Goal: the pressure that brings the volume per atom of Li (bcc) to 18.967 Å³, within 0.200 Å³. Each run is a calculation with PBE in VASP. Runs are possible only at the following settings: 0, 1, 2 and 4 GPa.

The run at 0 GPa comes out at 20.155 Å³.

The value so far is too high. Since pressure lowers the volume per atom, the next run moves to 1 GPa, which gives 18.903 Å³.

With this result inside the tolerance, the search is complete after two runs.

By interpolation, the value would be exactly 18.967 Å³ near 0.95 GPa.